Finding the strain along [11-20] under uniaxial stress that gives GaSe (P6_3mc) a desired minimum direct gap

The question addressed here is at which strain along [11-20] under uniaxial stress the minimum direct gap of GaSe (P6_3mc) reaches 1.38 eV, within 0.01 eV, and it is answered by r2SCAN calculations in VASP 6.6.1. The crystal structures used in these calculations had previously been relaxed with r2SCAN+D3(BJ). Calculations are available only at -0.5, 0, +0.5 and +1 %, so the answer can be given only in terms of these settings.

The first run, at 0 %, gives 1.42 eV. Since the result is too high and the direction of change is not yet known, a second run is carried out at +1 %, which yields 1.33 eV. A linear estimate from the two latest runs gives about +0.44 % for the target, and the nearest available setting, +0.5 %, produces 1.38 eV. With this value inside the tolerance, the search is complete, having taken three runs in total.